The search looks for the biaxial strain in the (0001) plane that brings the mean nearest-neighbour distance of Na2TaNbO6 (R3) to 1.9892 Å within 0.0040 Å, using r2SCAN calculations in the unnamed code. Calculations can be run at -3, -1.5, 0, +1.5 and +3 % and at no other settings.

Run 1 at 0 %: 2.0049 Å. So far the value is too high. Given that stretching a crystal usually moves its atoms apart, −3 % is run next and produces 1.9713 Å. The linear estimate from the last two runs is about −1.4 %. The next run uses the nearest available setting, −1.5 %, and gives 1.9880 Å. With this result inside the tolerance, the search for 1.9892 Å is complete.